# Target minimum direct gap within crystals that contain boron

Among 13 crystals that contain boron, one with a minimum direct gap of 5.56 eV, within 0.10 eV, is sought. Each candidate gets its own PBE0@PBE calculation in GPAW. The crystal structures had been relaxed with rev-vdW-DF2 before these calculations. For guidance, the known mean atomic mass of all candidates:

| candidate | structure | mean atomic mass (u) |
|---|---|---|
| InB7N8 | Amm2 | 18.9 |
| AlB5P2N4 | Cm | 16.6 |
| InB2N3 | Fmm2 | 29.7 |
| B6PN5 | R32 | 13.8 |
| B6AsN5 | R32 | 17.5 |
| B2PN | P-6m2 | 16.7 |
| B8AsN7 | Fmm2 | 16.2 |
| AlBN2 | Pmmn | 16.5 |
| InB2N3 | Amm2 | 29.7 |
| Al3InB2N6 | Cm | 25.1 |
| GaB3As2N2 | Pmm2 | 35.0 |
| BN | wurtzite | 12.4 |
| B8PN7 | Fmm2 | 13.5 |

The choice follows earlier results for crystals that contain boron: those with a higher mean atomic mass mostly have a smaller minimum direct gap. Starting with AlB5P2N4: 2.93 eV. Since the value is too low, BN (wurtzite) is tried next for its lower mean atomic mass of 12.4 u. It gives 10.66 eV. A straight line through the last two results puts the target at a mean atomic mass of about 15.2 u. Of those left, B8AsN7 comes nearest (16.2 u) and gives 3.65 eV. To raise the result, the next crystal has a lower mean atomic mass: B8PN7, at 13.5 u. Its calculation gives 3.90 eV. B8PN7 gave the closest result, 3.90 eV. By the rule guiding the search and the results so far, the wanted crystal needs its mean atomic mass between 12.4 u and 13.5 u. No untried candidate is in that window, so the search stops after four runs.